Using PBE in GPAW, we look for a crystal with an effective electron mass of 0.348 mₑ, within 0.050 mₑ, among 10 crystals that contain boron. The candidates are calculated one by one. We start from the band gap of each candidate, which earlier calculations provide. The values are collected below.

| candidate | band gap (eV) |
|---|---|
| AgBS2 (I-42d) | 2.04 |
| YAl3B2N6 (P3m1) | 2.32 |
| Al6GaInB4As12 (P1) | 0.47 |
| Zn4B3SbO10 (Cm) | 2.30 |
| Pb2B2O5 (P-1) | 2.66 |
| B2PN (Cm) | 1.94 |
| GaBO3 (R-3c) | 3.62 |
| ScBN2 (R3m) | 2.54 |
| AlB6Sb7 (R3) | 0.76 |
| InBN2 (P-4m2) | 0.72 |

Earlier results for crystals that contain boron show that those with a larger band gap mostly have a larger effective electron mass. We use this to guide the choice. The first candidate is B2PN, and its effective electron mass comes out as 0.409 mₑ. Since we are above the target, we move to a smaller band gap and try AlB6Sb7, with a band gap of 0.76 eV. This gives 0.349 mₑ. That is close enough to the target of 0.348 mₑ, so the search ends with this crystal after two runs.